## MoS2 (P6_3/mmc): the number of layers for a given electron affinity

Wanted is the number of layers at which the electron affinity of MoS2 (P6_3/mmc) comes to 3.999 eV, give or take 0.010 eV. The answer comes from calculations with HSE06@PBE in GPAW. The crystal structures used here were relaxed beforehand with PBE+D3(BJ). Results can be obtained at 1, 2, 3 and 4 layers only.

The search begins at 1 layer, which gives 3.740 eV. The first run used an end setting. Its result is too low. So the remaining candidates all lie on one side. The run at 2 layers comes next. It yields 3.859 eV. The result is still short of the target, though it moved the right way. The next run, at 4 layers, gives 4.000 eV. This is within the tolerance of the target. The search ends with three runs in total.